The task is to find the pressure at which Nb2MoO8 (Cmm2) has a lattice parameter a of 3.7677 Å, within 0.0020 Å. I use MS-PBEl calculations in VASP for it. The available runs cover 0, 2.5, 5 and 7.5 GPa, with nothing in between.

My first run is at 5 GPa. It gives 3.7539 Å. So far the value comes out too low. I choose 2.5 GPa next because pressure usually shortens the lattice parameters, and it gives 3.7689 Å. This meets the target 3.7677 Å within the tolerance, so no further runs are needed. By interpolation between the runs, the value would be exactly 3.7677 Å at about 2.70 GPa.